Question: at which pressure does the density of ScAl3O6 (P-3m1) reach 3.862 g/cm³, within 0.010 g/cm³? Calculations with PET-MAD-S 1.6 in UPET 0.3.1 answer it. The only available settings are 0, 4, 8 and 12 GPa.

The first run, at 0 GPa, gives 3.791 g/cm³.
The value so far is too low. Since pressure raises the density, the next run uses 4 GPa, which gives 3.859 g/cm³.
The result is within tolerance, which ends the search after two runs.